The search for a given Debye temperature among crystals of space group R3m

The question considered here is which of 15 crystals of space group R3m reaches a Debye temperature of 161.9 K to within 20.0 K. Calculations in SevenNet with SevenNet-l3i5 address it, candidate by candidate. The following table lists the mean nearest-neighbour distance of the candidates, taken from earlier calculations.

| candidate | mean nearest-neighbour distance (Å) |
|---|---|
| Co2NiPtSi8 | 2.302 |
| Nb2Co7WMo3 | 2.482 |
| Cd5Te2SeS2 | 2.672 |
| Zr5AlSiC3 | 2.433 |
| KNaNb2O6 | 2.064 |
| MgSnAs2 | 2.614 |
| MgScGaO4 | 1.991 |
| YTaCu8Ag2 | 2.569 |
| MnCdTe2 | 2.772 |
| Mg3AlInO6 | 1.965 |
| Lu2YAlN4 | 2.301 |
| Si4PbC5 | 1.931 |
| B4SbAs5 | 2.149 |
| Hf2TaNb2C5 | 2.264 |
| Si3Sn7 | 2.670 |

Among crystals of space group R3m, a larger mean nearest-neighbour distance has generally been found to accompany a lower Debye temperature in earlier results. The selection of candidates is guided accordingly.

1. The search begins with MgSnAs2, for which the calculation gives 194.4 K.
2. To lower the result, a candidate with a larger mean nearest-neighbour distance is selected, namely Si3Sn7 (2.670 Å). It yields 194.3 K.
3. This value is too high, so a crystal with a larger mean nearest-neighbour distance is considered next: MnCdTe2, whose mean nearest-neighbour distance is 2.772 Å. It gives 152.4 K.

With this result, the crystal sought has been found, the target of 161.9 K having been met after three runs.